At which strain along [001] under uniaxial stress does GeO2 (rutile) have a minimum direct gap of 1.61 eV? Tolerance 0.02 eV. Runs use vdW-DF-cx in SIESTA. Crystal structures: relaxed with PBEsol first. The values here were calculated on those. Settings are limited to -3, -2, -1 and 0 %. Other values cannot be run.

First calculation at 0 % gives 1.30 eV.

The value from the first run was too low. That run was already at an end of the available settings. So the search moves to the one side left. Next is -2 %, with 1.51 eV.

By a straight line through the last two points, the target lies at about -3.0 %. The run at -3 %, the closest setting available, gives 1.61 eV.

The result is within the tolerance. The search is finished after three runs.